In this exercise we ask at which pressure the band gap of GaBN2 (P-62m) reaches 2.372 eV, within 0.010 eV. We answer it with rev-vdW-DF2 calculations in Quantum ESPRESSO. The available settings are limited to 0, 0.5, 1 and 2 GPa.

At 0.5 GPa, the first calculation gives 2.293 eV. The result falls short, and we do not yet know which way to move. Trying 1 GPa gives 2.222 eV.

A straight line through the last two runs reaches the target at about −0.06 GPa. The nearest available setting is 0 GPa, and it gives 2.372 eV. We are within the tolerance now, and the search stops.